I search for the biaxial strain in the (0001) plane that brings the band gap of KNbO3 (R3m) to 2.53 eV ± 0.01 eV, calculating with PBE in VASP 6.6.1. I can run calculations only at the following settings: -1, 0, +1 and +2 %.

At +2 %, the result is 2.61 eV. My first run used the setting at one end of the range, and its result came out too high. That leaves only settings on one side, so I ran +1 % next, which gives 2.53 eV. This meets the target within the tolerance, which ends the search after two runs.